### Strain normal to the plane of HfCo6Ge6 (P6/mmm) as a function of biaxial strain in the (10-10) plane

Target: a strain normal to the plane of 0.56 % (within 0.10 %) for HfCo6Ge6 (P6/mmm). The biaxial strain in the (10-10) plane is varied and each setting is calculated with PBEsol in the unnamed plane-wave code. The entries for this crystal cover -1.6, -0.8, +0.8 and +1.6 % and no other settings.

First run: -1.6 %, giving 1.12 %.

The value so far is too high. Since a crystal that is stretched in a plane usually gets thinner across it, the next run uses +0.8 %, which gives -0.52 %.

A straight line through the last two runs reaches the target at about -0.78 %. The nearest available setting, -0.8 %, gives 0.55 %.

The result meets the target of 0.56 % within the tolerance. The search is complete.